We looked for the strain along [010] under uniaxial stress at which the volume per atom of Si2GeSnO8 (C2) comes to 16.33 Å³, give or take 0.02 Å³. All runs were done with PET-OMat-S in UPET. Runs exist for 0, +1.2, +2.4 and +3.6 % and for no other settings.

At 0 %, the first result is 16.21 Å³.

The value so far is too low. Since stretching a crystal usually gives it more volume, the next setting to try is +1.2 %, which gives 16.34 Å³.

It is within the tolerance, so the search is done after two runs.

By interpolation between runs, the setting for exactly 16.33 Å³ is about +1.11 %.